**Searching crystals that contain aluminium for a chosen formation energy**

Out of 12 crystals that contain aluminium, one with a formation energy of −0.1728 eV/atom is sought, within 0.0300 eV/atom. Each candidate is calculated in turn with PBE+D3 in CP2K. The table below gives the mean nearest-neighbour distance of every candidate, taken from earlier calculations.

| candidate | structure | mean nearest-neighbour distance (Å) |
|---|---|---|
| Al3Sb2As | I-4m2 | 2.594 |
| AlBPN | P3m1 | 1.771 |
| AlGaInSb3 | P3m1 | 2.716 |
| LiAlTe2 | Amm2 | 2.726 |
| SrAl2In2 | Imm2 | 2.889 |
| Al4SbAs2P | Cm | 2.444 |
| Al2SbAs | P-4m2 | 2.549 |
| AlGaBP3 | P3m1 | 2.174 |
| Zn2Al3 | Immm | 2.742 |
| AlGa4InAs6 | C222 | 2.486 |
| AlGa3O6 | Cm | 1.877 |
| Al2InAs2P | Cm | 2.444 |

Among crystals that contain aluminium, a larger mean nearest-neighbour distance mostly goes with a higher formation energy, according to earlier results. The search uses this as a guide. For a start, AlGa4InAs6 is taken. Its formation energy is −0.3416 eV/atom. That is too low, so the next candidate has a larger mean nearest-neighbour distance: Al3Sb2As, with 2.594 Å. It gives −0.2583 eV/atom. A linear estimate through the last two points gives a mean nearest-neighbour distance of about 2.705 Å. The nearest candidate still untried is AlGaInSb3 (P3m1), at 2.716 Å, and it gives −0.1161 eV/atom. Given the rule of the search and the results of three runs, the wanted mean nearest-neighbour distance should be between 2.594 Å and 2.716 Å. No candidate that has not yet been tried has a value in that span, so the search ends without a match. The best result was −0.1161 eV/atom, for AlGaInSb3 (P3m1).